**Solving for biaxial strain in the (0001) plane at a prescribed volume per atom of Ga7As3P4 (R3)**

Task: find the biaxial strain in the (0001) plane at which Ga7As3P4 (R3) has a volume per atom of 21.124 Å³ (tolerance 0.020 Å³). Method: PBEsol, in VASP. Restriction: the setting is limited to -0.5, 0, +0.5 and +1 %.

First result, at +1 %, is 21.457 Å³.
The value is too high. Given that stretching a crystal usually gives it more volume, the appropriate next setting is +0.5 %. The run with +0.5 % gives 21.293 Å³.
The linear estimate is about -0.02 %, and the nearest setting available is 0 %. It gives 21.130 Å³.
The target is 21.124 Å³, and this result is within the tolerance. Total: three runs.